**Finding the pressure that gives BaGeO3 (cubic perovskite) a chosen density**

Here we want to know what pressure brings the density of BaGeO3 (cubic perovskite) to 7.30 g/cm³, within a tolerance of 0.02 g/cm³. Each step is a calculation with PBEsol using CP2K 2026.2. Before you choose, check which settings are available. The calculations exist only for 0, 2, 4 and 8 GPa.

Starting at 0 GPa, the result is 6.97 g/cm³. So far the value is too low. Since pressure raises the density, the next setting should lie on the side this points to, so we try 2 GPa. It gives 7.06 g/cm³. Using a straight line through the two latest results, the estimate is about 7.3 GPa. The closest setting we can use is 8 GPa, and it yields 7.31 g/cm³. That is within the tolerance of the target, so the search is finished.